Setting the lattice parameter a of Lu (hcp) through the choice of pressure

At which pressure does the lattice parameter a of Lu (hcp) reach 3.3367 Å, within 0.0070 Å? PET-MAD-S 1.6 calculations in UPET answer this. Runs can be done only at 0, 2, 4 and 8 GPa.

At 0 GPa, the first result is 3.4257 Å. The value so far is too high. Since pressure usually shortens the lattice parameters, the next setting is 4 GPa, which gives 3.3385 Å. That meets the target 3.3367 Å within the tolerance. Search complete after two runs.